### Target density of Si2GeSn (P3m1) reached through the biaxial strain in the (0001) plane

The aim is a density of 4.11 g/cm³ for Si2GeSn (P3m1), within 0.02 g/cm³. The biaxial strain in the (0001) plane required is searched for with GFN1-xTB in tblite 0.8.0. Calculations are available for -3, -1.5, 0, +1.5 and +3 % only.

At +3 %, the first run yields 3.93 g/cm³. So far the value is too low. 0 % is tried next, since stretching a crystal usually lowers its density. It gives 4.10 g/cm³. This is within the tolerance, and the search is ended.